The task is to find, among 13 crystals that contain bismuth, a crystal with a shear modulus of 13 GPa, within 2 GPa. Each candidate is calculated in turn with MACE-MPA-0 in MACE.

Here is the formation energy of each candidate, as found in earlier calculations.

\begin{tabular}{lr}
\hline
candidate & formation energy (eV/atom) \\
\hline
GaAg2BiO4 (P-3m1) & -1.01 \\
Na6BiAs (P4/mmm) & -0.35 \\
TaSn2BiO6 (R-3) & -1.88 \\
KRu2BiO6 (P4/mmm) & -1.21 \\
Mn2Rh2Bi3Sb (Pm) & -0.13 \\
Mg3BiAs2P (P-6m2) & -0.20 \\
K2NbBiO6 (Fm-3m) & -1.92 \\
AuPtSn6Bi2 (C2) & -0.15 \\
Al2AuBi2 (C2/c) & -0.05 \\
GaBiSb2Se6 (P1) & -0.31 \\
Ca6SiBiN2 (Fm-3m) & -0.84 \\
Bi2SeO2 (I4/mmm) & -1.10 \\
TiAlBi2O6 (R3) & -2.20 \\
\hline
\end{tabular}

For crystals that contain bismuth, earlier results suggest a simple guide: a higher formation energy usually comes with a lower shear modulus. First up is TaSn2BiO6. Its shear modulus is 20 GPa. That is too high, so the next candidate should have a higher formation energy: KRu2BiO6, with -1.21 eV/atom. It gives 57 GPa. The result for KRu2BiO6 moved away from the target, against the rule of thumb, so the formation energy is not all that counts. The search goes on. We need to come down, so we try a higher formation energy: Al2AuBi2 at -0.05 eV/atom, which gives 12 GPa. That matches the target of 13 GPa, so this is the crystal we were looking for, found after three runs.